The task is to pick, from 13 crystals that contain nickel, a crystal whose net spin moment per atom is 1.091 μB, give or take 0.060 μB. Each candidate is calculated in turn with LAK, using VASP 6.6.1. For each candidate, the mean nearest-neighbour distance is already known from earlier calculations. The table that follows lists them.

```
candidate,mean nearest-neighbour distance (Å)
Fe2NiSn (F-43m),2.64
MnNiO2 (P2/m),2.17
MnNi2Pt (C2/m),2.62
Ni2Ru2SiGe (P4mm),2.39
GaNi3 (Cu3Au type),2.55
Co2NiIr (P3m1),2.53
CoNi2Pt (C2/m),2.58
VNiSi (half-Heusler),2.38
Ba2NiMoO6 (Fm-3m),2.15
FeNi3 (Cu3Au type),2.53
FeNi2Pt (C2/m),2.57
CdNiO2 (P4/mmm),2.28
CoNi3 (Cu3Au type),2.51
```

Let us use what is already known about crystals that contain nickel. For these crystals, earlier results show that a larger mean nearest-neighbour distance mostly comes with a larger net spin moment per atom, and this helps us decide which candidate to try. The first candidate is MnNiO2. Its net spin moment per atom comes out as 0.000 μB. Since the value is too low, a crystal with a larger mean nearest-neighbour distance is chosen next. This is Co2NiIr, with 2.53 Å, and it gives 1.328 μB. If we draw a straight line through the last two results, it reaches the target at a mean nearest-neighbour distance of roughly 2.47 Å. The closest remaining candidate is CoNi3 (2.51 Å), which gives 1.096 μB. This falls within the tolerance, so the search is complete after three runs, and this crystal is our answer.